### Al3Co2CuW2 (Pmmm): tuning the lattice parameter c through the pressure

For Al3Co2CuW2 (Pmmm), the lattice parameter c depends on the pressure. The aim is a lattice parameter c of 7.240 Å, within 0.007 Å. We calculate it with PBE in Quantum ESPRESSO 7.5. Runs are possible at 0, 4, 8 and 12 GPa, and at no other setting.

A first calculation at 0 GPa yields 7.387 Å. So far the result is too high. It is known that pressure usually shortens the lattice parameters. The search therefore moves to 4 GPa. The value there is 7.332 Å. The last two runs define a straight line. It meets the target at roughly 10.7 GPa. The closest setting available is 12 GPa, with a result of 7.240 Å. The target of 7.240 Å is thus met. The search required three runs.

The runs described so far are gathered in the table below, in their original order.

```
pressure (GPa),c (Å)
0,7.387
4,7.332
12,7.240
```